The aim here is to find the biaxial strain in the (0001) plane at which the strain normal to the plane of Tl2SnAs2S6 (P-3) reaches 2.4 %, within 0.2 %. The calculations use r2SCAN in VASP. The settings available for the runs were -2.4, -1.2, +1.2 and +2.4 %, and no others.

We start at -1.2 %, which gives 1.0 %.

The value so far is too low. Since a crystal that is stretched in a plane usually gets thinner across it, the next setting should lie on the side that corrects this, so we try -2.4 %, which gives 2.3 %. That is close enough to the target of 2.4 %, and the search stops after two runs.